Calculations with LDA in GPAW were run on 9 crystals of space group Pm-3m, one at a time, to find one whose maximum atomic spin moment reached 1.1 μB within 0.1 μB. The table below records the volume per atom of the candidates, taken from earlier calculations.

| candidate | volume per atom (Å³) |
|---|---|
| Mn3GaN | 10.1 |
| CeIr3B | 14.7 |
| AlFe3H | 9.3 |
| GaCo3N | 9.9 |
| CeB6 | 9.5 |
| TiIn3N4 | 11.6 |
| LaCo3B | 12.3 |
| Mn3GaC | 10.4 |
| Fe3RhN | 10.2 |

Earlier results for crystals of space group Pm-3m showed that those with a larger volume per atom mostly had a smaller maximum atomic spin moment. This guided the choice of candidates.

1. The search began with AlFe3H. Result: 1.8 μB.
2. Since the value was too high, the next candidate needed a larger volume per atom. TiIn3N4, at 11.6 Å³, was run and gave 0.4 μB.
3. A linear estimate gave a volume per atom of about 10.4 Å³ for the target. Among the remaining crystals, Mn3GaC (10.4 Å³) came nearest. It gave 1.2 μB.

The value fell within the tolerance, so the search ended with this crystal.